The goal is a volume per atom of 12.217 Å³ for Cu2O (Pn-3m), with a tolerance of 0.060 Å³, and the setting we vary is the pressure. Each run is an r2SCAN calculation in VASP. We can only run the calculation at a fixed set of settings, namely 0, 4, 8, 12 and 16 GPa.

The first run, at 0 GPa, gives 12.857 Å³. The current value is too high. It is known that pressure lowers the volume per atom. Following that, the next setting is 4 GPa, with a result of 12.493 Å³. A linear estimate from the last two points puts the target near 7.0 GPa. So we go to 8 GPa, the closest available setting, and get 12.179 Å³. That is within the tolerance, so the search ends here, after three runs.

The runs from the steps above are collected in the table below, in order.

| pressure (GPa) | volume per atom (Å³) |
|---|---|
| 0 | 12.857 |
| 4 | 12.493 |
| 8 | 12.179 |